The task is to identify, among 11 tin-doped crystals, one with a substitution energy of 5.0 eV within 0.1 eV. Calculations with rVV10 in the unnamed plane-wave code are carried out for one candidate at a time. The candidates and their distances to the site's neighbours, as known from earlier calculations, are summarised below.

```
candidate	crystal structure	defect	mean distance to neighbours (Å)
Ge2As2Te5	P-3m1	Sn-doped, cell of 36 atoms	3.13
Bi3Se4	R-3m	Sn-doped, cell of 28 atoms	3.10
GeBi2Sb2Te7	P3m1	Sn-doped, cell of 36 atoms	3.19
SbTe	P-3m1	Sn-doped, cell of 48 atoms	3.19
ScGeSbTe4	R3m	Sn-doped, cell of 28 atoms	3.19
HgSe	P3_221	Sn-doped, cell of 24 atoms	2.94
Hf5Te3Se7	P3m1	Sn-doped, cell of 45 atoms	2.96
GeSe	Pnma	Sn-doped, cell of 32 atoms	2.79
WS2	P6_3/mmc	Sn-doped, cell of 24 atoms	2.56
AlGe2SbTe5	P3m1	Sn-doped, cell of 36 atoms	3.10
Al4Se3S	P3m1	Sn-doped, cell of 32 atoms	2.69
```

Earlier results for tin-doped crystals show that those with a larger distance to the site's neighbours mostly have a lower substitution energy, and this guides the choice of candidates. The first candidate is Sn-doped Bi3Se4, whose substitution energy comes out as -0.6 eV. The result lies below the target. Accordingly, Sn-doped WS2 was selected, whose distance to the site's neighbours of 2.56 Å is smaller. Its calculation yielded 5.0 eV. The result matches the target of 5.0 eV, so this is the crystal that was looked for.